Finding the right biaxial strain in the (0001) plane for the band gap of SiC (P6_3mc)

The aim was a band gap of 1.99 eV for SiC (P6_3mc), within 0.04 eV, by adjusting the biaxial strain in the (0001) plane. All runs were AM05 calculations in ABINIT. Bear in mind that the only settings available for runs are 0, +1.5, +3 and +4.5 %.

A first calculation at 0 % came out at 2.13 eV.

The first run used a setting at one end of the range, and its result was too high. That leaves only the settings on one side, so I tried +3 % next, which gave 1.88 eV.

Fitting a straight line to the last two runs points to about +1.7 %. The run at +1.5 %, as close to that as the settings allow, gave 2.08 eV.

So the search ends without a match. The target, 1.99 eV, falls between the results for the neighbouring settings +1.5 % and +3 %, and neither is within the tolerance. The closest result is 2.08 eV, for +1.5 %. On a straight line between the two, the target would be met at about +2.2 %.